# Finding the right density among crystals that contain molybdenum

We looked among 12 crystals that contain molybdenum for one whose density came to 4.657 g/cm³, within 0.300 g/cm³, calculating one candidate after another with SevenNet-0 in SevenNet.

The mean atomic mass was already known for every candidate, as the table below lists.

\begin{tabular}{lrr}
\hline
candidate & structure & mean atomic mass (u) \\
\hline
TiTaCo9Mo & P4mm & 71.26 \\
WMoN2 & P-3m1 & 76.95 \\
MoN & P-62m & 54.98 \\
AgPtMo2 & Pmm2 & 123.71 \\
TiMoSi2Ge2 & F222 & 57.54 \\
TiNiWMo & F-43m & 96.59 \\
ZrMoCN & R3m & 53.30 \\
CaMoSnO6 & P312 & 38.97 \\
TiMoB2 & I4\_1md & 41.36 \\
MoTeO6 & P4mm & 39.94 \\
TiCo2MoSi2 & Pmc2\_1 & 52.98 \\
VNiMo2Si2 & Pmma & 59.62 \\
\hline
\end{tabular}

Earlier results for crystals that contain molybdenum showed that those with a higher mean atomic mass mostly had a higher density, and this guided the choice. The first candidate was VNiMo2Si2, with a density of 7.306 g/cm³. With the result too high, the next pick was CaMoSnO6, whose mean atomic mass was lower at 38.97 u. It gave 4.690 g/cm³. The match was close enough to 4.657 g/cm³, and the search among the crystals ended with this one.